For TaNbN2 (C2), find the strain along [100] under uniaxial stress that gives a band gap of 0.387 eV, within 0.020 eV. Method WC, program SIESTA. Geometries come from an earlier relaxation with PBE. Choice of setting is restricted to -3.6, -2.4, -1.2 and 0 %.

First run at 0 %: 0.455 eV.

With the first run at an end of the range and its value too high, only one direction is left. Running -2.4 % gives 0.359 eV.

A straight line through the last two results points to about -1.7 %. -1.2 % is the nearest setting and gives 0.435 eV.

-2.4 % and -1.2 % are neighbouring settings, and the target of 0.387 eV falls between their results, yet neither result is within tolerance. The search ends without a match. The closest result is 0.359 eV, for -2.4 %. Linear interpolation puts the target at about -2.0 %.